**The mean nearest-neighbour distance of crystals that contain molybdenum: a search for a given value**

Among 13 crystals that contain molybdenum, a crystal with a mean nearest-neighbour distance of 2.18 Å, within 0.02 Å, was sought. Candidates were calculated one after another with PW91 in GPAW 26.7.0. The following table lists the known mean atomic mass of each candidate.

```
candidate	structure	mean atomic mass (u)
PtMo3	Cu3Au type	120.7
TaMoC2	P4/mmm	75.2
TiMoN2	P-3m1	43.0
MoB2	P6_3/mmc	39.2
W3Mo	Fm-3m	161.9
TiMo2Si6	C222	45.4
NiMo3	Cu3Au type	86.6
Sr2CaMoO6	Fm-3m	40.7
Sr2MoPbO6	Fm-3m	57.4
MoN	WC type	55.0
WMo	CsCl type	139.9
WMo3	Fm-3m	117.9
CaMoO3	cubic perovskite	36.8
```

In selecting candidates, I relied on the trend found earlier for crystals that contain molybdenum: those with a higher mean atomic mass mostly showed a larger mean nearest-neighbour distance. The search began with TaMoC2, which gave 2.21 Å. The result was too high. A candidate with a lower mean atomic mass was therefore chosen, Sr2MoPbO6 at 57.4 u, and it gave 2.19 Å. With this result the crystal being looked for had been found, after two runs.